At what biaxial strain in the (111) plane does the in-plane stress of AlP (zinc blende) come to 3.294 GPa, within 0.300 GPa? Calculations with MACE-MPA-0 in MACE will settle this. We should keep in mind that runs can only be made at the following settings: -1.6, -0.8, +0.8 and +1.6 %.

We begin at −1.6 % and obtain −3.331 GPa. The value so far is too low. Since more stretching needs more tensile stress, the next setting should lie on the side this indicates, and so we take −0.8 %, which gives −1.636 GPa. A linear estimate from the last two runs puts the target at roughly +1.53 %. The nearest setting is +1.6 %, which gives 3.096 GPa. The result is close enough to the target of 3.294 GPa, and no further runs are needed.